# Step by step: matching a target maximum zone-centre phonon frequency without LO shift among crystals that contain germanium

Our goal is a crystal with a maximum zone-centre phonon frequency without LO shift of 284 cm⁻¹, within 30 cm⁻¹, chosen from 9 crystals that contain germanium. The calculations use PBE in the unnamed plane-wave code, and we run them for one candidate at a time. The table below lists the bulk modulus of each candidate, known from earlier calculations.

| candidate | structure | bulk modulus (GPa) |
|---|---|---|
| MgGeO3 | C2/m | 114.5 |
| NbGeO4 | Cmmm | 208.0 |
| Si3Ge3N8 | P-6 | 199.7 |
| Y5Si3Ge | P6_3/mcm | 71.6 |
| K2Au2GeSe4 | Fddd | 15.0 |
| Si9Ge | I-4m2 | 85.9 |
| In2SiGeO7 | Cm | 129.6 |
| GePb2C | P-4m2 | 48.6 |
| HfTiSi2Ge2 | F222 | 124.6 |

Earlier calculations on crystals that contain germanium show a trend that guides our choice: crystals of this kind with a higher bulk modulus mostly have a higher maximum zone-centre phonon frequency without LO shift.

We start with NbGeO4, whose maximum zone-centre phonon frequency without LO shift comes out as 702 cm⁻¹. The result is above the target. Moving to a lower bulk modulus leads to MgGeO3, whose bulk modulus is 114.5 GPa. The calculation gives 808 cm⁻¹. The result for MgGeO3 moved away from the target, against the rule of thumb. So the bulk modulus is not all that matters here. We continue the search. Since the value exceeds the target, the next candidate should have a lower bulk modulus. The calculation for K2Au2GeSe4, whose bulk modulus is 15.0 GPa, gives 269 cm⁻¹. This lies close enough to 284 cm⁻¹, so the search ends with this crystal after three runs.